# Finding the strain along [110] under uniaxial stress that gives GaIn7Sb8 (P-4m2) a set transverse strain

The task: find the strain along [110] under uniaxial stress that gives GaIn7Sb8 (P-4m2) a transverse strain of 0.407 %, within 0.060 %. We calculate with LDA in CP2K 2026.2. Our data set gives results at -1.6, -0.8, +0.8 and +1.6 % only.

Run one uses +1.6 % and yields −0.559 %. Physics points the way here: a crystal that is stretched in one direction usually shrinks across it. With the value too low, we pick −0.8 %. The result is 0.295 %. The change helps, but too little. The next run goes further, to −1.6 %, and yields 0.586 %. The target of 0.407 % sits between the results of −1.6 % and −0.8 %, two adjacent settings. Neither is close enough. So the search stops here. The nearer one is −0.8 %, which gives 0.295 %. A straight line between them meets the target at about −1.11 %.